In this example, the question is at which biaxial strain in the (001) plane the mean nearest-neighbour distance of Cr2WB3 (Amm2) reaches 1.974 Å, within 0.003 Å. To answer it, we run calculations with PET-OMat-S in UPET 0.3.1. You cannot pick any value you like here. Runs are possible at -2, -1, 0, +1 and +2 %, and at no other settings.

Starting at -1 %, the result is 1.988 Å. So far the value is too high. Since stretching a crystal usually moves its atoms apart, the next setting should lie on the side this points to, so we try -2 %. It gives 1.973 Å. That is within the tolerance of the target, so the search is finished. By interpolating between the runs, we estimate that exactly 1.974 Å is reached at about -1.93 %.